Selection by surface energy within a set of films with (10-10) faces

We look for a crystal among 9 films with (10-10) faces whose surface energy is 0.16 J/m², to within 0.04 J/m². Each candidate is calculated in turn, using CHGNet 0.3.0 in the chgnet package. The table below gives the mean nearest-neighbour distance of each candidate, taken from earlier calculations.

```
candidate       crystal structure    film  mean nearest-neighbour distance (Å)
ZnSe(10-10)              wurtzite   3.5 Å                                2.399
KAu2(10-10)              P6_3/mmc  10.0 Å                                2.998
Ti(10-10)                     hcp  20.1 Å                                2.801
NbReSi(10-10)               P-62m  11.8 Å                                2.535
MgZnSe2(10-10)             P6_3mc   3.6 Å                                2.434
HfN(10-10)              NiAs type   5.4 Å                                2.195
Mg2ZnO3(10-10)              P-3m1  10.4 Å                                2.009
CoPdO2(10-10)                R-3m   6.6 Å                                1.903
VP(10-10)               NiAs type   5.4 Å                                2.379
```

Earlier results for films with (10-10) faces show that those with a larger mean nearest-neighbour distance mostly have a lower surface energy. This trend guides the choice of candidates.

The search begins with VP(10-10), which gives a surface energy of 0.65 J/m². The target is lower than this result. A candidate with a larger mean nearest-neighbour distance is therefore chosen. Ti(10-10), at 2.801 Å, gives 0.68 J/m². The result for Ti(10-10) runs against the rule. Clearly mean nearest-neighbour distance is not the only factor. Being too high, this result points to a crystal with a larger mean nearest-neighbour distance. The choice falls on KAu2(10-10) (2.998 Å), which yields 0.14 J/m². This crystal meets the requirement. The search ends after three runs.